We look for the biaxial strain in the (0001) plane that brings the minimum direct gap of LiAlO2 (R-3m) to 6.32 eV, to within 0.04 eV, with PBE calculations run in Quantum ESPRESSO 7.5. Runs can be done only at -1, 0, +1 and +2 %.

At 0 %, the first result is 6.26 eV.

The value falls short of the target. To find the direction, a second run is made at +2 %. It gives 5.72 eV.

Since the step went the wrong way, -1 % on the other side is next. It gives 6.44 eV.

No setting reaches the target 6.32 eV within the tolerance. The target lies between the results for the neighbouring settings -1 % and 0 %, and the closer one is 0 % with 6.26 eV. Linear interpolation puts the target at about -0.3 %.